The search covers 15 tantalum-doped crystals. Substitution energy is calculated successively with r2SCAN in VASP 6.6.1 until a value within 0.200 eV of -2.687 eV is found. Earlier calculations give the following change in volume per atom for each candidate.

\begin{tabular}{lrrr}
\hline
candidate & crystal structure & defect & change in volume (\%) \\
\hline
NbPO5 & P4/nmm & Ta-doped, cell of 28 atoms & -0.416 \\
W7Mo & C2/m & Ta-doped, cell of 24 atoms & 0.403 \\
Zr2HfN3 & P-3m1 & Ta-doped, cell of 24 atoms & -1.120 \\
HfNbC2 & P4/mmm & Ta-doped, cell of 32 atoms & -0.680 \\
NbWC & P4/nmm & Ta-doped, cell of 24 atoms & -0.104 \\
TiCr2 & cubic Laves & Ta-doped, cell of 24 atoms & 0.404 \\
NbC & rock salt & Ta-doped, cell of 32 atoms & -0.047 \\
TiC & rock salt & Ta-doped, cell of 32 atoms & 0.684 \\
Ba2NbFeO6 & Fm-3m & Ta-doped, cell of 40 atoms & 0.045 \\
Zr5Si3 & P6\_3/mcm & Ta-doped, cell of 32 atoms & -0.981 \\
NbO & Pm-3m & Ta-doped, cell of 24 atoms & -0.003 \\
LuH2 & fluorite & Ta-doped, cell of 24 atoms & -4.776 \\
NbRu3 & Cu3Au type & Ta-doped, cell of 32 atoms & 0.025 \\
Ir & fcc & Ta-doped, cell of 27 atoms & 0.709 \\
SnO2 & Pa-3 & Ta-doped, cell of 24 atoms & 1.338 \\
\hline
\end{tabular}

Earlier results for tantalum-doped crystals show that those with a larger change in volume per atom mostly have a lower substitution energy. This guides the choice of candidates.

The search starts with Ta-doped NbO, which gives 0.144 eV.

The result exceeds the target. The next choice, Ta-doped SnO2, has a larger change in volume per atom of 1.338 % and gives -2.798 eV.

Search complete: this crystal meets -2.687 eV.